## Finding the pressure that gives CrSi2 (P6_222) a chosen volume per atom

We want to find the pressure at which the volume per atom of CrSi2 (P6_222) comes to 11.431 Å³, to within 0.010 Å³, and use r2SCAN calculations in VASP for this purpose. Runs exist for 0, 1.5, 3 and 4.5 GPa and for no other settings, so the question has to be answered on this grid.

The search begins at 0 GPa, where the value is 11.587 Å³.

As pressure lowers the volume per atom, and the present value is too high, the search moves towards 3 GPa. With this setting we obtain 11.434 Å³. This is within the tolerance of the target, so the search ends here.